At which biaxial strain in the (100) plane does NiCu (P4/mmm) reach a mean nearest-neighbour distance of 2.3958 Å, within 0.0030 Å? I worked this out with PET-OMAD-S calculations in UPET 0.3.1. Runs are possible at 0, +1.5, +3 and +4.5 % and at no setting in between.

At +3 %, the first result was 2.4099 Å. Since the value was too high and a single run gives no direction, I tried +1.5 % next and got 2.4314 Å. The last two runs, joined by a straight line, point to roughly +4.0 %. I used +4.5 %, the closest available, and it gave 2.3946 Å. This lands close enough to the target of 2.3958 Å, and the search ended after three runs.